Goal: a distance to the site's neighbours of 2.4633 Å for Al2O3 (R-3c), within 0.0800 Å, by varying the share of O replaced by Br. All runs use r2SCAN in the unnamed code. Only the settings 0, 2.38, 4.17 and 16.67 % are available for runs.

The search starts at 2.38 % with a result of 2.2878 Å. The result lies below the target, and a single run gives no direction. The run at 16.67 % gives 2.6923 Å. A straight line through the last two runs reaches the target at about 8.6 %. The nearest available setting, 4.17 %, gives 2.2906 Å. The results for 4.17 % and 16.67 % bracket 2.4633 Å, and no setting lies between them. Both miss the tolerance. 4.17 % is the closer, at 2.2906 Å. A straight line through the two results crosses the target at about 9.5 %.